Among 11 crystals of space group Amm2 that contain carbon, we seek one with a density of 9.314 g/cm³ within 0.300 g/cm³. The calculations use PET-OMat-S as implemented in UPET 0.3.1, one candidate at a time.

The mean atomic mass is already known for every candidate, as listed below.

| candidate | mean atomic mass (u) |
|---|---|
| YIrC2 | 76 |
| TaW2C3 | 97 |
| ZrHf3CN | 109 |
| Si3SnC4 | 31 |
| YNiC2 | 43 |
| Al8SiCS2N4 | 24 |
| BaB2C6 | 26 |
| TaNb5C6 | 60 |
| In3Pt3BC | 119 |
| Nb3CN2 | 53 |
| CuRuBC | 47 |

In earlier results for crystals of space group Amm2 that contain carbon, a higher mean atomic mass usually accompanies a higher density. Candidates are chosen with this in mind.

The search begins with ZrHf3CN. Its density is 11.214 g/cm³. Since the value is above the target, we try TaW2C3, with a lower mean atomic mass of 97 u. This gives 14.875 g/cm³. Contrary to the trend, TaW2C3 takes us further from the target. This shows that the mean atomic mass does not decide everything. We continue. Since the value is above the target, we try CuRuBC, with a lower mean atomic mass of 47 u. This gives 8.433 g/cm³. A linear estimate from the last two results suggests a mean atomic mass near 54 u. The closest remaining candidate is Nb3CN2, with 53 u. Its result is 7.393 g/cm³. Nb3CN2 does not follow the trend. Its result moves away from the target, so the mean atomic mass is not the sole guide. The search goes on. Since the value is below the target, we try YIrC2, with a higher mean atomic mass of 76 u. This gives 9.308 g/cm³. With this result inside the tolerance, the search identifies this crystal and stops.